At what thickness of a film with (10-10) faces does the minimum direct gap of LiBr (wurtzite) reach 6.38 eV, within 0.02 eV? We answer this with HSE06 calculations in Quantum ESPRESSO. The geometries used here come from an earlier relaxation with PBEsol. Calculations can only be run at the following settings: 3.6, 7.2, 10.7 and 14.3 Å.

The run at 14.3 Å comes out at 6.02 eV. The opening run used the end setting and fell short. Only one side of the range is left to try, so the next run uses 7.2 Å, giving 6.12 eV. That step went the right way but not far enough, so we moved on to 3.6 Å, which gives 6.37 eV. That is within the tolerance of the target, so the search stops here.